A screen of crystals that contain sulfur for a chosen effective hole mass

Here the aim was an effective hole mass of 0.25 mₑ, within 0.02 mₑ, among 10 crystals that contain sulfur. Each candidate was calculated in turn at the PBEsol level in VASP.

Below, the candidates are listed together with their band gap, taken from earlier calculations.

```
candidate    structure  band gap (eV)
Zn3CdSe3S          R3m          1.092
ZnCd3TeSe2S         Cm          0.535
Zn7Se2S5         I-4m2          1.713
MgAg2SiS4           P1          1.262
Cd3SeS2             R3          0.828
Li4Nb4SO7           Cm          1.348
CsBiS2            R-3m          1.218
Yb2SO           P4/mmm          1.899
Cd6Te5S           P31m          0.585
Cd8TeSe4S3        P3m1          0.639
```

In earlier results for crystals that contain sulfur, those with a larger band gap were mostly found to have a larger effective hole mass, and the candidates were selected accordingly. We began with Li4Nb4SO7, whose effective hole mass comes out as 0.69 mₑ. Next, ZnCd3TeSe2S was chosen for its smaller band gap of 0.535 eV, since the previous value was too high. It yields 0.17 mₑ. Following the linear estimate of about 0.660 eV for the band gap, the next candidate was Cd8TeSe4S3 (0.639 eV), which yields 0.21 mₑ. Assuming a linear relation between the last two points, the target corresponds to a band gap of roughly 0.743 eV. Among the candidates left, Cd3SeS2 is closest at 0.828 eV, and it yields 0.26 mₑ. The search among crystals stopped here, with the sought crystal identified after four runs.